Among 11 crystals that contain aluminium, the aim is to find one with a band gap of 1.58 eV, within 0.10 eV. The band gap is calculated with rSCAN in GPAW 26.7.0, one candidate at a time. The geometries used here come from an earlier relaxation with PBE. The mean atomic mass of each candidate needs no new calculation. It is given in the table below.

| candidate | mean atomic mass (u) |
|---|---|
| Al3Ga2Sb2As3 (Cm) | 68.87 |
| Al2GaAs3 (P3m1) | 58.08 |
| Al5GaAs3P3 (P31m) | 43.53 |
| Al2Ga4As3P3 (Cm) | 54.21 |
| AlSb (WC type) | 74.37 |
| AlTlBi2 (P4/mmm) | 162.33 |
| LaAlO3 (cubic perovskite) | 42.78 |
| AlCu (WC type) | 45.26 |
| Al2GaAs2P (I-4m2) | 50.75 |
| Al2Ga2Sb3As (C2) | 79.20 |
| GaAlN2 (P-4m2) | 31.18 |

For crystals that contain aluminium, the band gap has mostly decreased as the mean atomic mass increased in earlier results. The choice of the next candidate follows this pattern.

The search starts with Al2GaAs3, which gives 1.39 eV.

The target lies above this value. The next crystal should have a lower mean atomic mass, and Al2Ga4As3P3, at 54.21 u, is chosen. Its result is 1.53 eV.

This is the crystal that was looked for. No further candidate needs to be examined.